The question here is which biaxial strain in the (0001) plane brings the band gap of Cd2GeSnO6 (R3) to 0.644 eV within 0.008 eV. It is answered with PBE calculations in FLEUR. At settings other than -1, -0.5, 0, +0.5 and +1 %, no runs could be done.

The search begins at 0 %, and the result there is 0.610 eV. Too low so far, and with only one run the direction is not known. A second run at -1 % gives 0.685 eV.

The last two runs give a linear estimate of about -0.45 %. The nearest setting to this is -0.5 %, where the result is 0.649 eV. The difference from the target is within the tolerance, and the search was complete after three runs.

The following table gives every run from this section in the order of calculation.

| strain (%) | band gap (eV) |
|---|---|
| 0 | 0.610 |
| -1 | 0.685 |
| -0.5 | 0.649 |